Among 15 crystals that contain sulfur, one with a mean nearest-neighbour distance of 2.357 Å (tolerance 0.030 Å) is sought. Each candidate is calculated in turn with revPBE in SIESTA 5.4.2. Already available for all candidates is the mean atomic mass:

```
candidate    structure  mean atomic mass (u)
Cu6TeS5           P3m1                  55.8
BaAg2SnS4         I222                  75.0
Sn2SeS            Pmm2                  87.1
Sn3TeSeS          Imm2                  99.1
Ba3Sr3Sn2S2      P-4m2                  97.6
Hf2SN2        P6_3/mmc                  83.4
Ta3NbS10          Pmm2                  68.3
SrCuSO            Pmmm                  49.8
RuS2              Pnnm                  55.1
Pb3TeSeS          Imm2                 143.4
CdHgSeS           Pmm2                 106.0
Al4TeSe2S           Cm                  53.2
Hf2SN2            Immm                  83.4
CuS           P6_3/mmc                  47.8
Hg6TeS5           P3m1                 124.3
```

Guide: for crystals that contain sulfur, earlier results show a larger mean nearest-neighbour distance mostly where the mean atomic mass is higher. Start with Al4TeSe2S: 2.534 Å. The result is too high. CuS, with the lower mean atomic mass of 47.8 u, follows and gives 2.237 Å. The result is too low. SrCuSO, with the higher mean atomic mass of 49.8 u, follows and gives 2.382 Å. This crystal is therefore the answer, found after three runs.